**Electron affinity as a selection criterion for films that contain phosphorus**

An electron affinity of 5.2 eV, within 0.1 eV, is the target of this search among 12 films that contain phosphorus. For each candidate, the electron affinity is obtained from a separate WC calculation in GPAW. The geometries are those obtained from an earlier relaxation with PBEsol. The following table lists the band gap of every candidate, as known from earlier calculations.

<table>
<tr><th>candidate</th><th>crystal structure</th><th>film</th><th>band gap (eV)</th></tr>
<tr><td>GaIn2As2P(010)</td><td>Cm</td><td>8.3 Å</td><td>1.22</td></tr>
<tr><td>BP(10-10)</td><td>wurtzite</td><td>11.0 Å</td><td>0.56</td></tr>
<tr><td>GaIn2P3(010)</td><td>Imm2</td><td>6.1 Å</td><td>0.52</td></tr>
<tr><td>Ga2InP3(010)</td><td>Imm2</td><td>11.8 Å</td><td>0.83</td></tr>
<tr><td>Al2GaP3(100)</td><td>Imm2</td><td>5.8 Å</td><td>0.38</td></tr>
<tr><td>Ga3SbAsP(010)</td><td>Imm2</td><td>4.1 Å</td><td>0.91</td></tr>
<tr><td>Al2GaIn2P5(010)</td><td>Cm</td><td>6.0 Å</td><td>0.56</td></tr>
<tr><td>AlP(11-20)</td><td>wurtzite</td><td>11.6 Å</td><td>1.74</td></tr>
<tr><td>AlGaPN(010)</td><td>Cm</td><td>8.7 Å</td><td>0.83</td></tr>
<tr><td>Al2Ga3AsP4(010)</td><td>Cm</td><td>7.8 Å</td><td>1.16</td></tr>
<tr><td>Ga3As2P(100)</td><td>Pmn2_1</td><td>4.0 Å</td><td>1.64</td></tr>
<tr><td>Na3PS4(001)</td><td>–</td><td>14 Å, S at the surface</td><td>2.37</td></tr>
</table>

Candidates are selected using a trend found in earlier results for films that contain phosphorus: those with a larger band gap mostly have a smaller electron affinity. The calculation of Ga2InP3(010) is carried out first and gives 4.5 eV. This result is below the target, so a crystal with a smaller band gap is taken next: Al2GaP3(100), whose band gap is 0.38 eV. It gives 5.2 eV. The search ends here, since this crystal reaches the target of 5.2 eV within the tolerance after two runs.